At which biaxial strain in the (001) plane does MgZn3O4 (Pmm2) attain an in-plane stress of 1.7 GPa, within 0.2 GPa? The question was addressed by a series of SCAN calculations in VASP 6.6.1. Runs can be carried out at -1.5, -0.75, +0.75 and +1.5 % and at no other settings.

At -1.5 %, the first calculation yielded -1.4 GPa. It is known that more stretching needs more tensile stress. Because the current value is too low, +0.75 % was chosen next, and it yielded 1.0 GPa. A linear estimate from the last two results places the target near +1.41 %. The closest available setting is +1.5 %, which gave 1.7 GPa. With this result inside the tolerance, the search was concluded after three runs.